Which of 11 films that contain zinc has an ionisation energy of 5.784 eV, within 0.050 eV? This is answered by calculating the ionisation energy of one candidate at a time, with HSE06 in VASP 6.6.1. The geometries were not relaxed with the method used for the values here, but with PBE.

Previous calculations provide the band gap of each candidate. They are summarised in the table below.

| candidate | crystal structure | film | band gap (eV) |
|---|---|---|---|
| ZnSe2(110) | Pa-3 | 9.0 Å | 1.81 |
| Ba3Zn2As4(010) | C2/m | 9.0 Å | 0.54 |
| Zn4CdTe5(100) | I-4m2 | 8.9 Å | 2.40 |
| ZnHgSe2(11-20) | P3m1 | 8.5 Å | 1.99 |
| ZnSnN2(11-20) | R3m | 6.8 Å | 0.88 |
| Mg5Zn2O7(110) | – | 10 Å, Zn at the surface | 2.65 |
| Mg2ZnCdO4(11-20) | R3m | 6.2 Å | 2.50 |
| ZnWO4(001) | P2/c | 7.5 Å | 4.18 |
| Zn3TeSe2(110) | – | 12 Å, Te at the surface | 2.27 |
| ZnO(10-10) | wurtzite | 11.4 Å | 2.45 |
| Zn3Se2S(110) | – | 12 Å, S at the surface | 2.66 |

Earlier results for films that contain zinc show that those with a larger band gap mostly have a higher ionisation energy. This guides the choice of candidates.

For the first candidate, ZnWO4(001), the calculation gives 8.723 eV. That is above the target. The next candidate therefore has a smaller band gap: ZnHgSe2(11-20), at 1.99 eV, which gives 6.223 eV. Drawing a straight line through the last two points gives a band gap of roughly 1.61 eV for the target, and the nearest remaining candidate, ZnSe2(110) (1.81 eV), yields 5.808 eV. The search stops here, since this crystal is the one that was looked for.